We seek, among 15 crystals of three elements, a crystal with a volume per atom of 13.917 Å³. A deviation of 0.600 Å³ is accepted. Each candidate is calculated separately with LDA, using VASP 6.6.1. For every candidate, the mean atomic mass is already known. The table lists it.

| candidate | structure | mean atomic mass (u) |
|---|---|---|
| LaY3Se4 | Pm-3m | 90.19 |
| Sn3Pb4Se7 | R-3m | 124.12 |
| ScGa3C3 | P-6m2 | 41.45 |
| InAlN2 | P-6m2 | 42.45 |
| Mn2FeCo | Pmmm | 56.16 |
| Mg4Sb2Se | P4/mmm | 59.96 |
| Ga7InN8 | P3m1 | 44.68 |
| NbSeS | P-6m2 | 67.98 |
| NiCu2Sn | Pm | 76.12 |
| Li2SO3 | Cc | 15.66 |
| YIn3N4 | Pm-3m | 61.17 |
| SiGeO4 | P321 | 27.45 |
| Al2RhIr | P3m1 | 87.27 |
| Ti2SiN | P6_3/mmc | 34.46 |
| CoNi2Si6 | Immm | 38.31 |

The choice is guided by a trend. For crystals of three elements, those with a higher mean atomic mass mostly show a larger volume per atom.

1. We begin with Li2SO3. The result is 10.002 Å³.
2. Too low. We move to a higher mean atomic mass and select Ti2SiN, with 34.46 u. There the value is 11.793 Å³.
3. A straight line through the last two results puts the target at a mean atomic mass of about 56.76 u. Of the remaining candidates, Mn2FeCo comes nearest, at 56.16 u. It gives 10.366 Å³.
4. The rule of thumb fails for Mn2FeCo. Its result lies further from the target. So the mean atomic mass is only a partial guide, and the search continues. Since the value is below the target, a crystal with a higher mean atomic mass comes next. NiCu2Sn, whose mean atomic mass is 76.12 u, yields 12.876 Å³.
5. The last two results define a straight line. It reaches the target at a mean atomic mass of about 84.40 u. Among those left, Al2RhIr is closest, at 87.27 u, and gives 14.125 Å³.

With this result the target is met. The search ends here.